For Ba3SrTa2O9 (P6_3/mmc), the question is what biaxial strain in the (10-10) plane gives a mean nearest-neighbour distance of 2.1609 Å, within 0.0006 Å. Runs at different settings were calculated in VASP 6.6.1 with r2SCAN. Calculations can only be carried out at the following settings: -2.4, -1.6, -0.8 and 0 %.

The first run, at 0 %, gives 2.1649 Å. Because stretching a crystal usually moves its atoms apart, and the value at this point is too high, it makes sense to move to -1.6 %. This run gave 2.1558 Å. A straight line through the last two runs reaches the target at about -0.70 %. The nearest setting available is -0.8 %, which gives 2.1605 Å. With this value inside the tolerance, the search is finished.